So for ZnHgSeS (P3m1), we're looking for the biaxial strain in the (10-10) plane where the density comes out at 6.77 g/cm³, within 0.01 g/cm³. The runs are PBEsol, done in VASP. The choices are -3.6, -2.4, -1.2 and 0 %. Those are the only settings we can run.

At 0 %, the result is 6.54 g/cm³. That's our starting point. Right now we are too low. Here is the physics: stretching a crystal usually lowers its density. That points to -1.2 %. The result is 6.61 g/cm³.

Draw a straight line through the last two runs. It hits the target at about -3.9 %. The nearest setting we can use is -3.6 %. There we get 6.76 g/cm³. That is inside the tolerance. We end the search after three runs.